### Dependence of the lattice parameter b of NaTaO3 (Pnma) on pressure

For NaTaO3 (Pnma), the pressure is adjusted until the calculated lattice parameter b lies within 0.0070 Å of 7.5922 Å. All runs use PET-OMAD-S+D3(BJ) in UPET. Only the settings 0, 2, 4, 6 and 8 GPa can be computed.

A first calculation at 2 GPa returns 7.6902 Å.

It is known that pressure usually shortens the lattice parameters. With the present value too high, the next run uses 4 GPa and gives 7.6545 Å.

A straight line through the last two runs reaches the target at about 7.5 GPa. The nearest available setting is 8 GPa, which gives 7.5908 Å.

The result lies within the tolerance, so the search ends here.